**Adjusting the pressure to obtain a chosen lattice parameter a for Al2Pt (antifluorite)**

The aim is to find the pressure at which the lattice parameter a of Al2Pt (antifluorite) reaches 5.854 Å, within 0.003 Å. Calculations with PBEsol in the unnamed code are used to answer this. Only the settings 0, 1.5, 3 and 4.5 GPa were available for the runs.

We start at 4.5 GPa, where the calculation yields 5.837 Å. At this point the result is too low. It is known that pressure usually shortens the lattice parameters. This points the search toward 1.5 GPa, where the value is 5.876 Å. A straight line through the last two runs reaches the target at about 3.2 GPa. The nearest available setting is 3 GPa, which gives 5.856 Å. At 3 GPa, the calculation gives 5.856 Å, which meets the target of 5.854 Å. In total, three runs were needed.